Calculations with PBEsol in VASP are used to establish the pressure that gives Co4PdPt3 (Pmmm) a lattice parameter c of 7.222 Å, to within 0.008 Å. The available settings are restricted to 0, 4, 8, 12 and 16 GPa.

At 0 GPa, a value of 7.326 Å is obtained.

So far the value is too high. It is known that pressure usually shortens the lattice parameters, and the search is therefore moved to 8 GPa, where 7.240 Å results.

The last step went in the right direction but not far enough, so 16 GPa is tried next. It gives 7.162 Å.

Since the target falls between the values obtained at 8 GPa and 16 GPa, a run is made at 12 GPa, between them, giving 7.200 Å.

Although the target of 7.222 Å lies between the results for the adjacent settings 8 GPa and 12 GPa, both results are outside the tolerance, and the search is closed without a match. The closest value, 7.240 Å, is obtained at 8 GPa. Interpolating linearly between the two results gives about 9.8 GPa for the target.